There are 13 candidates, all crystals of space group R3m that contain antimony. The goal is a volume per atom of 32.0 Å³, with a tolerance of 0.4 Å³. Calculations use PET-OMat-S in UPET, one crystal at a time.

Each candidate's mean atomic mass is listed below. No calculation is needed for it.

```
candidate    mean atomic mass (u)
AlGa4Sb2As3                    77
Ga3B2Sb5                       84
Ga2BiSb                       118
B5SbAs3P                       43
In2SbP                         96
Al5SbAs3P                      51
AlGa4Sb3As2                    82
InAlSb2                        96
Al2B3Sb5                       70
InBiSbAs                      130
Ga5SbAs3P                      73
In5SbAs3P                      95
Al7Sb2As2P3                    48
```

Earlier results for crystals of space group R3m that contain antimony show a trend. Those with a higher mean atomic mass mostly have a larger volume per atom. This guides the choice.

First up: Ga5SbAs3P, with a calculated volume per atom of 24.4 Å³. That is too low. The next candidate has a higher mean atomic mass: Ga2BiSb, at 118 u. It gives 31.9 Å³. This is the crystal sought. The search ends after two runs.